# Finding the biaxial strain in the (0001) plane that gives Al3AsP2 (P3m1) a chosen volume per atom

In this example we want to find the biaxial strain in the (0001) plane at which the volume per atom of Al3AsP2 (P3m1) comes to 22.10 Å³, within 0.05 Å³. We answer this with calculations using GFN1-xTB in tblite. Only 0, +0.8, +1.6 and +2.4 % are available as settings for the runs, and any answer must be chosen from among them.

At 0 %, the starting point of the search, the result is 21.45 Å³.

Since the result so far is too low and since stretching a crystal usually gives it more volume, the sensible next step is +1.6 %. Running it gives 21.95 Å³.

The last two runs define a straight line that crosses the target at around +2.08 %. At +2.4 %, the closest setting to that, the result is 22.20 Å³.

Here the search ends without a match. The settings +1.6 % and +2.4 % sit next to each other, and the target 22.10 Å³ falls between their results, but both miss it by more than the tolerance allows. The nearest is +2.4 %, which gives 22.20 Å³, and drawing a straight line between the two results suggests the target would be met at about +2.08 %.